Target mean nearest-neighbour distance of MgZnH4O4 (P2/m): scan in biaxial strain in the (100) plane

For MgZnH4O4 (P2/m), the biaxial strain in the (100) plane is varied until the mean nearest-neighbour distance is within 0.0006 Å of 1.1978 Å. All runs use PBE+D3(BJ) in Quantum ESPRESSO. The permitted settings are -2.4, -1.2, 0, +1.2 and +2.4 %. No other values can be requested.

Starting value: 1.2009 Å at +2.4 %. The current value is too high. Since stretching a crystal usually moves its atoms apart, the next setting is 0 %, which gives 1.1949 Å. A straight line through the last two runs reaches the target at about +1.2 %. The nearest available setting is +1.2 %, which gives 1.1979 Å. This value meets the target within the tolerance, and the search is finished after three runs.